This study seeks the strain along [010] under uniaxial stress that brings the density of W4MoN5 (Amm2) to 14.420 g/cm³, within 0.005 g/cm³, by means of CHGNet 0.3.0 calculations with the chgnet package. Calculations could be carried out only at -1, 0, +1 and +2 %.

The first run, at +1 %, gives 14.394 g/cm³. The current value is too low. As stretching a crystal usually lowers its density, the appropriate next setting is 0 %, for which the calculation returned 14.421 g/cm³. The result agrees with the target of 14.420 g/cm³ within the tolerance, which concludes the search. Between the runs, a value of exactly 14.420 g/cm³ is expected near +0.04 %.